**Adjusting biaxial strain in the (001) plane to reach a chosen band gap for WSeS (Cm)**

Runs with PBE+D3(BJ) in GPAW 26.7.0 are used to pin down the biaxial strain in the (001) plane at which the band gap of WSeS (Cm) equals 0.913 eV, to within 0.006 eV. Worth bearing in mind that runs are limited to -2, -1, 0, +1 and +2 %.

First run at 0 %: 0.893 eV.
As the value is too low and a single run gives no direction, the next run is at +1 %. It comes out at 0.878 eV.
The last two runs, joined by a straight line, point to roughly -1.3 %. Running at -1 %, the nearest available, gives 0.916 eV.
That is near enough to 0.913 eV. Search finished after three runs.